### Tuning the volume per atom of InAuO (Cmme) by pressure

This search looks for the pressure at which InAuO (Cmme) has a volume per atom of 17.4 Å³, within 0.2 Å³. Each run uses r2SCAN in VASP 6.6.1. Runs are available only at 0, 3, 6, 9 and 12 GPa.

The first run, at 12 GPa, gives 16.9 Å³. The last result was too low. The next setting was chosen on the side indicated by a known effect. That effect is that pressure lowers the volume per atom. With 9 GPa, the value is 17.4 Å³. This value lies close enough to the target of 17.4 Å³. The search is complete.